**How to find the biaxial strain in the (0001) plane that gives GaBAsN (P-6m2) a wanted strain normal to the plane**

Our question is simple to state: what biaxial strain in the (0001) plane brings the strain normal to the plane of GaBAsN (P-6m2) to -0.20 %, to within 0.03 %? Calculations with PET-OMAD-S+D3(BJ) in UPET will tell us. Runs are available at -1, -0.5, +0.5 and +1 % and at no other settings.

The first run, at -0.5 %, gives 0.15 %.

It helps to recall that a crystal that is stretched in a plane usually gets thinner across it. With the value too high, this points us toward +0.5 %, which gives -0.14 %.

The last step went the right way but not far enough, so we go further, to +1 %. This gives -0.27 %.

This search does not succeed. The neighbouring settings +0.5 % and +1 % give results on either side of the target of -0.20 %, but both are outside the tolerance. The closer result belongs to +0.5 %, at -0.14 %. Joining the two results with a straight line, we would expect the target at about +0.73 %.